To find the strain along [001] under uniaxial stress at which the mean nearest-neighbour distance of CdTe (zinc blende) is 2.814 Å, within 0.001 Å, I ran a series of calculations with PBEsol in VASP 6.6.1. Bear in mind that the calculations can be set up at -3, -1.5, 0, +1.5 and +3 % and at no other settings.

To begin with I tried 0 %, which gave 2.812 Å. The value so far was too low, and since stretching a crystal usually moves its atoms apart, the next setting had to lie on the side that corrects this. I chose +1.5 %, which gave 2.814 Å. Since this lies within the tolerance, the search was complete after two runs.